**Adjusting the biaxial strain in the (001) plane to set the density of Si7C (Amm2)**

We seek the biaxial strain in the (001) plane at which Si7C (Amm2) has a density of 2.59 g/cm³, to within 0.01 g/cm³, and determine it with Tersoff calculations in LAMMPS 22 Jul 2025. We are restricted to the settings -3.6, -2.4, -1.2 and 0 %, since these are the only ones for which calculations can be run.

At 0 %, the starting point, the result is 2.55 g/cm³. It helps here to recall that stretching a crystal usually lowers its density. The value obtained so far is too low, so the next run uses -1.2 %, on the side this indicates, and yields 2.59 g/cm³. This lies within the tolerance of the target, so the search ends after two runs.